### Setting the band gap of SrBiAsO6 (P312) through the biaxial strain in the (0001) plane

You want to know what biaxial strain in the (0001) plane brings the band gap of SrBiAsO6 (P312) to 2.2 eV, give or take 0.1 eV. I find out with r2SCAN+D3(BJ) in the unnamed code. I can run the calculations at -2.4, -1.2, 0, +1.2 and +2.4 % and at no other settings.

Starting at −2.4 %, I get a value of 2.7 eV.

The first run was made at an extreme of the available settings, and the value obtained was too high. Only the settings on one side therefore remain, and −1.2 % is taken next. It gives 2.5 eV.

That is the right direction, but not yet far enough. At 0 %, further on, I get 2.2 eV.

At 0 % I get 2.2 eV, which is within range of 2.2 eV. That takes three runs.

The table below lists all the runs I describe above, in the order I ran them.

```
strain (%)  band gap (eV)
−2.4                  2.7
−1.2                  2.5
0                     2.2
```